Calculations with HSE06 in the unnamed code are made for one candidate at a time to find which of 11 crystals that contain sulfur has an effective hole mass of 0.424 mₑ to within 0.020 mₑ.

Starting point: band gap per candidate, from earlier calculations.

| candidate | band gap (eV) |
|---|---|
| YCuSO (P4/nmm) | 2.682 |
| In2Cu2SeS3 (C2) | 1.180 |
| Mg2GeSnS6 (R3) | 2.083 |
| ScInS2 (P6_3/mmc) | 0.937 |
| ScAlCu2SeS3 (P1) | 2.716 |
| NaInS2 (I-42d) | 3.092 |
| CdAgAuSiS4 (I-4) | 1.653 |
| CdCu2SnSeS3 (Cm) | 1.078 |
| ZnS (zinc blende) | 3.297 |
| Zn3Cd2SeS4 (I-4m2) | 2.285 |
| K2GaInS4 (I-4) | 3.316 |

For crystals that contain sulfur, earlier results link a larger band gap to a mostly larger effective hole mass. The next candidate is chosen on that basis.

Starting with CdAgAuSiS4, the calculated effective hole mass is 0.862 mₑ. The result is too high. ScInS2, with a smaller band gap (0.937 eV), follows and gives 0.291 mₑ. Fitting a straight line to the last two results gives a band gap near 1.104 eV. CdCu2SnSeS3, with 1.078 eV, is closest among those left and returns 0.328 mₑ. Since the result is below target, In2Cu2SeS3 is chosen for its larger band gap of 1.180 eV. It gives 0.413 mₑ. That matches the target of 0.424 mₑ, so this crystal is the one sought. The search is complete after four runs.